Here we search for the biaxial strain in the (0001) plane that gives BiSb3Te6 (R3m) a density of 6.89 g/cm³, with a tolerance of 0.01 g/cm³, by running PET-OMat-S+D3(BJ) calculations in UPET. Runs are available at -0.75, 0, +0.75 and +1.5 % and at no other settings.

We start at 0 % and get 6.86 g/cm³. The value so far is too low. We know that stretching a crystal usually lowers its density, so the next setting to try is -0.75 %. It gives 6.89 g/cm³. This is within the tolerance of the target, so the search ends here after two runs.